The question: at which strain along [001] under uniaxial stress does the band gap of ScInN2 (Pmn2_1) reach 1.45 eV, within 0.01 eV? Calculations with LDA in FLEUR answer it. The atomic positions and cells had already been relaxed with r2SCAN. Runs are available only at 0, +0.8, +1.6 and +2.4 %.

The search starts at 0 %, which gives 1.51 eV.

The search starts at the edge of the range of settings. That first value is already too high. So every remaining candidate lies on one side. Next comes +1.6 %. The result is 1.45 eV. The target was 1.45 eV. This result lies within the tolerance, so we stop after two runs.